# Selecting from sheets that contain bromine by minimum direct gap

The aim is to find, among 12 sheets that contain bromine, a crystal whose minimum direct gap is 3.11 eV within 0.10 eV. Each candidate is calculated in turn with PBE+D3(BJ) in the unnamed code. The table lists the mean nearest-neighbour distance for each candidate, taken from earlier calculations.

| candidate | form | mean nearest-neighbour distance (Å) |
|---|---|---|
| NaLiNb2Br12 | 2 layers | 2.552 |
| HfBrN | single layer | 2.334 |
| Sc2Br3F3 | 3 layers | 2.283 |
| Ti2BrN2Cl | 2 layers | 2.174 |
| Ti4BrN4Cl3 | 2 layers | 2.160 |
| AuBr | 2 layers | 2.491 |
| CdBr2 | parallel, Br over a deeper Br | 2.797 |
| CaCdBr4 | 3 layers | 2.824 |
| Bi2I5Br | single layer | 3.021 |
| MoPBr | single layer | 2.509 |
| LiBiBr2Cl2 | 2 layers | 2.664 |
| AlBr3 | single layer | 2.512 |

The choice rests on earlier results for sheets that contain bromine, in which a larger mean nearest-neighbour distance mostly comes with a larger minimum direct gap.

First up is Ti2BrN2Cl, with a result of 0.20 eV. The result is too low. Next is CdBr2, whose mean nearest-neighbour distance is larger at 2.797 Å, and it gives 3.06 eV. This crystal meets the target within the tolerance, which ends the search.